# Finding the biaxial strain in the (001) plane that gives In (I4/mmm) the wanted volume per atom

We look for the biaxial strain in the (001) plane that gives In (I4/mmm) a volume per atom of 25.86 Å³, within 0.01 Å³. Each run is a PBEsol calculation in the unnamed plane-wave code. Only the settings 0, +0.5, +1 and +1.5 % can be used for the runs.

The search starts at 0 %, with a result of 25.60 Å³. The value so far is too low. Since stretching a crystal usually gives it more volume, we move to +0.5 %. It gives 25.67 Å³.

We draw a straight line through the last two results. It meets the target at about +1.86 %. We run at +1.5 %, the closest setting we have, and get 25.86 Å³. The result is within the tolerance. The search is done.